**Screening crystals that contain barium for a target elastic constant C44**

The aim is to find which of 13 crystals that contain barium has an elastic constant C44 of 17 GPa, within 4 GPa. The elastic constant C44 is calculated with PBEsol in the unnamed code, one candidate at a time. The formation energy of each candidate is already known from earlier calculations and is listed in the table below.

| candidate | formation energy (eV/atom) |
|---|---|
| BaMgGa3 (I-4m2) | -0.42 |
| Ba2AlOsS6 (Fm-3m) | -1.04 |
| Ba2TiRuO6 (Fm-3m) | -2.57 |
| Ba2SnPbO6 (P4/mmm) | -2.02 |
| Ba2TiTaO6 (Fm-3m) | -3.16 |
| Ba2TaGaO6 (P4/mmm) | -2.80 |
| Ba3Y2O6 (I4/mmm) | -3.05 |
| Ba2ZrRuO6 (Fm-3m) | -2.65 |
| Ba3SeS2 (P-3m1) | -2.13 |
| Ba2VMnO6 (P4/mmm) | -2.56 |
| Ba2TaRuO6 (P4/mmm) | -2.54 |
| BaHgSe2 (R-3m) | -1.05 |
| BaBi (P-6m2) | -0.88 |

Previous work on crystals that contain barium indicates that a higher formation energy usually accompanies a lower elastic constant C44. This relation helps decide which candidate to try next.

We begin with Ba2AlOsS6, for which the calculation gives 33 GPa. The result lies above the target, so the next choice is BaBi, with a higher formation energy of -0.88 eV/atom. This gives 17 GPa. That value is close enough to the target of 17 GPa, so this crystal is the one sought.